At which biaxial strain in the (001) plane does the density of W2MoSi6 (C222) reach 8.564 g/cm³, within 0.010 g/cm³? Calculations with CHGNet 0.3.0 in the chgnet package answer the question. Calculations are available only at 0, +1, +2 and +3 %.

At +2 %, the first calculation gives 8.443 g/cm³. The value found up to this point is too low. Stretching a crystal usually lowers its density, so the search moves to 0 %, where the result is 8.569 g/cm³. The result is within the tolerance, and with that the search is complete after two runs. To hit exactly 8.564 g/cm³, interpolation between the runs suggests a setting of about +0.08 %.